The band gap of Zn2SeS (P-4m2) as a function of biaxial strain in the (110) plane

At which biaxial strain in the (110) plane does the band gap of Zn2SeS (P-4m2) come to 2.638 eV, within 0.002 eV? We answer this with calculations using GLLB-SC in GPAW 26.7.0. Before these calculations, the structures were relaxed with a different method, PBE. Only the settings -1.5, -0.75, 0, +0.75 and +1.5 % were available for the calculations.

Starting with 0 %, we get 2.629 eV. That is too low, and one run does not tell us which way to go, so a second run follows at −0.75 %. It gives 2.637 eV. That meets the target: at −0.75 % the value is 2.637 eV, after two runs in total.